Density of states near the Fermi level among films with (10-10) faces

In this part we want to find which of 12 films with (10-10) faces has a density of states near the Fermi level of 1.858 states/eV per atom, within 0.040 states/eV per atom. The density of states near the Fermi level is calculated for one candidate at a time with PBEsol in Quantum ESPRESSO 7.5.

Earlier calculations give us the mean nearest-neighbour distance of each candidate, listed in the following table.

| candidate | crystal structure | film | mean nearest-neighbour distance (Å) |
|---|---|---|---|
| NbN(10-10) | NiAs type | 5.1 Å | 2.12 |
| NbC(10-10) | NiAs type | 5.4 Å | 2.14 |
| Zr2NbN3(10-10) | P-3m1 | 5.5 Å | 2.08 |
| NbSiC2(10-10) | P6_3mc | 11.1 Å | 1.91 |
| La(10-10) | hcp | 12.7 Å | 3.59 |
| Nb6C5N(10-10) | P-31m | 9.2 Å | 2.14 |
| Mo3PC2(10-10) | – | 8 Å, P at the surface | 2.17 |
| Ti2CrN3(10-10) | P-3m1 | 10.3 Å | 1.96 |
| TaN(10-10) | P-62m | 16.4 Å | 2.07 |
| AuPd(10-10) | R-3m | 5.7 Å | 2.73 |
| MnSe(10-10) | NiAs type | 13.1 Å | 2.58 |
| FeNi(10-10) | R-3m | 3.6 Å | 2.38 |

Our choice was guided by earlier results for films with (10-10) faces, where those with a larger mean nearest-neighbour distance mostly also have a higher density of states near the Fermi level.

1. For Mo3PC2(10-10), our first candidate, we get a density of states near the Fermi level of 0.650 states/eV per atom.
2. That falls short of the target. Moving to a larger mean nearest-neighbour distance, we tried La(10-10) at 3.59 Å, which gives 1.839 states/eV per atom.

Since this is within the tolerance of the target, we can stop here.